### Setting the volume per atom of InAuSn2 (P4mm) by biaxial strain in the (001) plane

The goal is the biaxial strain in the (001) plane at which InAuSn2 (P4mm) has a volume per atom of 23.367 Å³, to within 0.007 Å³. Each run uses PET-OMAD-S in UPET 0.3.1. The available settings are 0, +0.5, +1 and +1.5 %. No others can be computed.

The first setting tried is 0 %. It yields 23.265 Å³. Current value: too low. Because stretching a crystal usually gives it more volume, we move to +1 %. Result: 23.366 Å³. This is within the tolerance. The search ends.